The task is to find, among 15 crystals that contain yttrium, one whose effective hole mass equals 1.729 mₑ to within 0.100 mₑ. Candidates are calculated one after another with mBJ, using VASP. Before these calculations, the structures were relaxed with a different method, PBE. Previous calculations have established the minimum direct gap of all the candidates, which are summarised in the table below.

```
candidate,structure,minimum direct gap (eV)
YNbO4,P-4m2,2.85
Y2ScAlN4,I4/mmm,1.45
YSc2Al2N5,C2/m,2.43
Y3Si6N11,P4bm,4.19
YAgO2,R-3m,3.64
YVSi2O8,I-4m2,1.48
YIn2N3,Immm,1.49
YSc2N3,P-3m1,1.64
YSc2InN4,I4/mmm,1.63
YAlO3,I4/mcm,4.97
YGaO3,C2/m,4.97
YAl2InN4,Pm,2.64
YScN2,P3m1,2.70
YGa2BN4,Pm,3.09
YAlN2,R-3m,2.95
```

For crystals that contain yttrium, earlier work suggests a general tendency: where the minimum direct gap is larger, the effective hole mass is mostly larger as well. The search makes use of this.

Beginning with YAgO2, the effective hole mass is found to be 1.401 mₑ. The last result lies below the target, which points to a crystal with a larger minimum direct gap. Y3Si6N11, at 4.19 eV, produces 1.711 mₑ. This crystal fulfils the requirement, and no further candidates need to be examined.